At which share of Hf replaced by Zr does the density of HfSe2 (CdI2 type) reach 7.1 g/cm³, within 0.1 g/cm³? This is answered here by calculations with PET-OMat-S+D3(BJ) in UPET 0.3.1. For reference, the available settings are 0, 25, 50, 75 and 100 %, and no others.

The search starts at 75 %, with a result of 6.2 g/cm³.

The value is below the target, and a single run cannot tell the direction, so we try 100 % next. The result is 5.7 g/cm³.

From the last two runs, a linear estimate gives roughly 30 %. The next run is at 25 %, the nearest available setting, with a result of 7.2 g/cm³.

This falls within the tolerance, so the search is complete.